## Pressure needed for a given lattice parameter b in Sr2VInS6 (Pmm2)

For Sr2VInS6 (Pmm2), the aim is to locate the pressure at which the lattice parameter b equals 8.108 Å within 0.030 Å. The runs below were done with PET-OMAD-S in UPET. For this question the available runs cover 0, 2, 4 and 8 GPa only.

The search begins at 4 GPa, where the result is 8.030 Å. The value so far is too low, and since pressure usually shortens the lattice parameters, the next setting to try is 0 GPa, which gives 8.324 Å. A linear estimate from the last two results puts the target near 2.9 GPa, so the next run is at 2 GPa, the closest setting available, and gives 8.164 Å. The search ends without a setting inside the tolerance. The target of 8.108 Å lies between the results for 2 GPa and 4 GPa, which are neighbours among the available settings, but both miss it. The closest is 2 GPa, with 8.164 Å. Interpolating linearly between them places the target at roughly 2.8 GPa.